# Tuning the volume per atom of Si2GeC (P-4m2) by biaxial strain in the (001) plane

We searched for the biaxial strain in the (001) plane that brought the volume per atom of Si2GeC (P-4m2) to 14.551 Å³, to within 0.030 Å³, using LDA calculations in Quantum ESPRESSO. Only a fixed set of settings was available for the simulations: -2, -1, 0, +1 and +2 %.

The first run, at +2 %, gave 14.888 Å³.

The value so far was too high. Since stretching a crystal usually gives it more volume, the next run used 0 %, which gave 14.559 Å³.

That settled it. The result lay within the tolerance, and two runs had been enough.